The question addressed here is at which strain along [110] under uniaxial stress the transverse strain of Zn2GaAgSe4 (I-42m) comes to 0.434 %, allowing a deviation of 0.080 %. Calculations with PET-OMat-S+D3(BJ), run in UPET, are used to answer it. Calculations in this data set can be run only at -2.4, -1.2, +1.2 and +2.4 %, and no intermediate settings are available.

A first calculation at +2.4 % returns −0.835 %.

The value so far was too low, and since a crystal that is stretched in one direction usually shrinks across it, the search moved to −1.2 %, which gave 0.408 %. With this the search was complete, since the result is within the tolerance.